Which pressure gives Zr4GeO10 (I4/mmm) the wanted mean nearest-neighbour distance

The task is to find the pressure that brings the mean nearest-neighbour distance of Zr4GeO10 (I4/mmm) to 2.152 Å within 0.002 Å. I use PBEsol in VASP 6.6.1 for each run. I can only carry out calculations at 0, 4, 8, 12 and 16 GPa and at no other setting.

My first calculation is at 0 GPa, and the result is 2.168 Å. With the value too high, I use the fact that pressure usually brings the atoms closer together and pick 4 GPa next. This gives 2.156 Å. Still not far enough. I move on to 8 GPa and obtain 2.145 Å. The results for 4 GPa and 8 GPa lie on either side of the target of 2.152 Å, and there is no setting between them. Neither is within the tolerance. The closer one is 4 GPa, with 2.156 Å. By linear interpolation the target corresponds to about 5.5 GPa.